We want the biaxial strain in the (110) plane at which NaCuSe (P4/nmm) has a mean nearest-neighbour distance of 2.698 Å, give or take 0.001 Å, and find it with PBE in VASP. The set of possible runs is fixed: 0, +0.8, +1.6 and +2.4 %.

The search begins with a run at 0 %, giving 2.709 Å. The first run used the setting at one end of the range, and its value came out too high. That leaves only the settings on one side, so +1.6 % is tried next. It gives 2.701 Å.

A linear estimate from the last two runs gives about +2.20 %. The nearest setting we can use is +2.4 %, and it yields 2.698 Å. That is within the tolerance, and the search is complete.

Summary of runs, earliest first:

```
strain (%)  mean nearest-neighbour distance (Å)
0                                         2.709
1.6                                       2.701
2.4                                       2.698
```